## Among crystals that contain iodine, a crystal with a given effective hole mass

Which of 12 crystals that contain iodine has an effective hole mass of 1.194 mₑ, within 0.040 mₑ? The effective hole mass is calculated with AM05 in SIESTA 5.4.2 for one candidate at a time.

Earlier calculations provide the band gap for every candidate, as collected in the following table.

```json
[
  {"candidate": "Pb4IBr7", "structure": "Cm", "band gap (eV)": 2.526},
  {"candidate": "CsCu2I3", "structure": "Cmcm", "band gap (eV)": 2.143},
  {"candidate": "Cs4I3Br", "structure": "Im-3m", "band gap (eV)": 3.965},
  {"candidate": "CsSnI2Cl", "structure": "Pmmm", "band gap (eV)": 1.709},
  {"candidate": "AgPbI3", "structure": "Cmcm", "band gap (eV)": 1.461},
  {"candidate": "K4H3I", "structure": "Pm-3m", "band gap (eV)": 3.102},
  {"candidate": "TlPbI3", "structure": "Cmcm", "band gap (eV)": 2.019},
  {"candidate": "K4ICl3", "structure": "Pm-3m", "band gap (eV)": 4.747},
  {"candidate": "NaCaLaI6", "structure": "P312", "band gap (eV)": 2.880},
  {"candidate": "CsPbI3", "structure": "I4/mcm", "band gap (eV)": 1.487},
  {"candidate": "CsPbIF2", "structure": "P4/mmm", "band gap (eV)": 1.979},
  {"candidate": "Cs4IBr3", "structure": "Im-3m", "band gap (eV)": 4.252}
]
```

The choice is guided by earlier results for crystals that contain iodine: in these, a larger band gap mostly comes with a larger effective hole mass.

The search starts with TlPbI3, which gives 0.634 mₑ. Next, because the value is too low, comes NaCaLaI6, whose band gap of 2.880 eV is larger. Its result is 0.780 mₑ. The value falls short, so the choice falls on a larger band gap: K4H3I (3.102 eV) yields 4.308 mₑ. No crystal was found. According to the guiding rule and the values computed so far, the wanted structure should have a band gap between 2.880 eV and 3.102 eV, but no untried candidate has a value in that range. The closest result was the 0.780 mₑ obtained for NaCaLaI6.